# Tuning the mean nearest-neighbour distance of WMo (Cmme) by varying the biaxial strain in the (001) plane

The task is to find the biaxial strain in the (001) plane that gives WMo (Cmme) a mean nearest-neighbour distance of 2.6700 Å within 0.0030 Å. Each run is a SevenNet-0 calculation in SevenNet 0.13.0. Only -1.6, -0.8, 0, +0.8 and +1.6 % are available as settings for the runs.

At +0.8 %, the first calculation gives 2.7340 Å. So far the value is too high. The next setting follows from the fact that stretching a crystal usually moves its atoms apart, which points to -0.8 %. Its result is 2.6906 Å.

From the last two runs, a linear estimate lands at about -1.56 %. At -1.6 %, the closest setting available, the result is 2.6689 Å. The value is acceptably close to 2.6700 Å, so no further runs are needed.